For CaMg2Sb2 (P-3m1), we want the biaxial strain in the (0001) plane that gives a volume per atom of 26.8 Å³ within 0.1 Å³. Calculations with LDA in SIESTA 5.4.2 settle this. Runs are possible only at the following settings: -1.5, -0.75, 0, +0.75 and +1.5 %.

Starting at +0.75 %, we get 27.3 Å³. So far the result is too high, and stretching a crystal usually gives it more volume. That points to 0 % as the next setting. It gives 27.1 Å³. That moved toward the target but not far enough. The next run, at -1.5 %, gives 26.5 Å³. From the last two runs, a linear estimate places the target at about -0.75 %. At -0.75 %, the nearest available setting, we obtain 26.8 Å³. This meets the target of 26.8 Å³ within the tolerance, so no further runs are needed. In total the search took four runs.